Screening crystals that contain ruthenium for a target basal-plane product of resistivity and mean free path

The aim is to identify, among 15 crystals that contain ruthenium, a crystal whose basal-plane product of resistivity and mean free path is 10.5 ×10⁻¹⁶ Ω m² within 0.4 ×10⁻¹⁶ Ω m². Candidates are calculated sequentially with PBEsol, using VASP. For each candidate, the volume per atom from earlier calculations is given in the following table.

```
candidate  structure  volume per atom (Å³)
Co2NiRu         P3m1                 11.24
Al3Ru2        I4/mmm                 13.46
Co2RuSi3      P4/mmm                 11.08
NiRu           P-3m1                 12.08
AlRu5          P-62m                 13.44
AlRu3Si2       P-3m1                 12.47
CoNi2Ru         P3m1                 11.30
BaRu2As2      I4/mmm                 20.71
Nb2CuRu         P4mm                 15.10
HfPdRuSi2      I-4m2                 15.10
TiTaRu2       P4/mmm                 14.76
Al2NiRu       P4/mmm                 12.53
NiRh2Ru         P3m1                 12.81
Al3Cu2Ru      P4/mmm                 13.04
RuOs         WC type                 13.62
```

Among crystals that contain ruthenium, a larger volume per atom has in earlier results mostly gone with a larger basal-plane product of resistivity and mean free path, and the choice is made accordingly.

Starting with BaRu2As2, the calculated basal-plane product of resistivity and mean free path is 24.4 ×10⁻¹⁶ Ω m². Since the value exceeds the target, the search moves to a smaller volume per atom and takes TiTaRu2 (14.76 Å³). Its result is 10.5 ×10⁻¹⁶ Ω m². This meets the target within the tolerance, and the crystal sought is thus identified.